At which biaxial strain in the (11-20) plane does the minimum optical phonon frequency of SiC (wurtzite) come to 267.03 cm⁻¹, within 2.00 cm⁻¹? Calculations with MEAM in LAMMPS answer this. Runs are possible at -2, -1, 0, +1 and +2 % only.

The initial setting is 0 %, and the result is 256.80 cm⁻¹. Too low so far. Since one run cannot show the direction, the search tries -2 % next, which gives 222.42 cm⁻¹.

A straight line through the two latest results meets the target near +0.6 %. The closest available setting is +1 %, which gives 265.81 cm⁻¹. The value falls within the tolerance of the target, which ends the search.